### Screening crystals of two elements by effective electron mass

Here we go through 11 crystals of two elements, calculating the effective electron mass of one at a time with PBE+D3(BJ) in CP2K 2026.2, until one reaches 0.12 mₑ within 0.01 mₑ. We took the structures as relaxed with PBEsol and did not relax them again.

The band gap of each candidate is known from previous calculations and is given in the table.

```
candidate    structure  band gap (eV)
BP         zinc blende           1.36
SnO2          P6_3/mmc           1.60
GeO2          P6_3/mmc           2.85
Li3P          P6_3/mmc           0.72
GaF3         ReO3 type           3.92
Li3N          P6_3/mmc           1.25
Li3As         P6_3/mmc           0.67
BaO2            I4/mmm           2.19
AlN           wurtzite           4.19
Sn3N4             P31c           0.50
Ga2O3             C2/m           2.25
```

In earlier results for crystals of two elements, a larger band gap usually came with a larger effective electron mass. The search makes use of this. The search begins with SnO2. Its calculated effective electron mass is 0.26 mₑ. Too high, so we pick a smaller band gap. For Sn3N4, with 0.50 eV, we get 0.12 mₑ. This crystal is the one we were looking for.